Which of 13 point defects in crystals that contain iridium has a substitution energy of 2.1 eV, within 0.2 eV? The substitution energy is calculated for one candidate at a time with PBEsol in Quantum ESPRESSO 7.5. For each candidate, the change in volume per atom has already been calculated. These values are as follows.

<table>
<tr><th>candidate</th><th>crystal structure</th><th>defect</th><th>change in volume (%)</th></tr>
<tr><td>PtIrO4</td><td>Cmmm</td><td>Cl-doped, cell of 24 atoms</td><td>4.4</td></tr>
<tr><td>RhIrO4</td><td>Cmmm</td><td>Fe-doped, cell of 24 atoms</td><td>−2.0</td></tr>
<tr><td>Ir</td><td>fcc</td><td>Pt-doped, cell of 27 atoms</td><td>0.2</td></tr>
<tr><td>Ir2SbAsS2</td><td>P2_1</td><td>Te-doped, cell of 24 atoms</td><td>0.3</td></tr>
<tr><td>CaIr2</td><td>cubic Laves</td><td>Ni-doped, cell of 24 atoms</td><td>−1.0</td></tr>
<tr><td>IrO2</td><td>P4_2/mnm</td><td>Ta-doped, cell of 24 atoms</td><td>1.8</td></tr>
<tr><td>IrRu</td><td>R-3m</td><td>Ag-doped, cell of 32 atoms</td><td>0.6</td></tr>
<tr><td>YIr2</td><td>cubic Laves</td><td>Cu-doped, cell of 24 atoms</td><td>−0.7</td></tr>
<tr><td>HfIrRu2O8</td><td>Immm</td><td>As-doped, cell of 24 atoms</td><td>5.8</td></tr>
<tr><td>TiIrO4</td><td>Cmmm</td><td>Cl-doped, cell of 24 atoms</td><td>3.1</td></tr>
<tr><td>Ti3IrSi4</td><td>Pm</td><td>Zn-doped, cell of 32 atoms</td><td>0.3</td></tr>
<tr><td>Li3Zr2Ir3B</td><td>R3m</td><td>C-doped, cell of 36 atoms</td><td>−0.5</td></tr>
<tr><td>BaIr2B2</td><td>I4/mmm</td><td>Cl-doped, cell of 25 atoms</td><td>2.9</td></tr>
</table>

For point defects in crystals that contain iridium, previous results indicate that the substitution energy is mostly higher where the change in volume per atom is larger. The choice of candidates is guided accordingly.

For the first candidate, Fe-doped RhIrO4, the substitution energy comes out as −1.1 eV.

Being too low, the last result points to a larger change in volume per atom. Te-doped Ir2SbAsS2, with 0.3 %, is calculated next and gives 1.1 eV.

The straight line through the two most recent results reaches the target near a change in volume per atom of 1.3 %. Ta-doped IrO2, with 1.8 %, is the closest candidate left. Its result is −5.8 eV.

The result for Ta-doped IrO2 moved away from the target, contrary to the rule of thumb, so change in volume per atom is not all that matters. The search continues. Being too low, the last result points to a larger change in volume per atom. As-doped HfIrRu2O8, with 5.8 %, is calculated next and gives 5.1 eV.

From the last two results, a straight line indicates a change in volume per atom of roughly 4.7 %. Cl-doped PtIrO4, whose change in volume per atom of 4.4 % is nearest among those left, gives 2.9 eV.

A linear estimate places the target at a change in volume per atom of about 3.9 %. The closest remaining choice, Cl-doped TiIrO4 with 3.1 %, returns 2.0 eV.

This is the crystal that was sought, and the search ends here.